# Determination of the pressure that gave HgCdTe2 (P3m1) the wanted mean nearest-neighbour distance

At which pressure does the mean nearest-neighbour distance of HgCdTe2 (P3m1) come to 2.738 Å, within 0.004 Å? PBEsol calculations in GPAW were used to find out. Only the settings 0, 1, 2 and 4 GPa were available for runs.

The starting point was 0 GPa. The result was 2.810 Å.
Because pressure usually brings the atoms closer together, and because the value so far was too high, the search continued with 1 GPa. This run gave 2.788 Å.
The last two runs, joined by a straight line, indicated about 3.3 GPa. At 4 GPa, the closest available, the result was 2.736 Å.
The result met the target of 2.738 Å within the tolerance, so no further runs were made.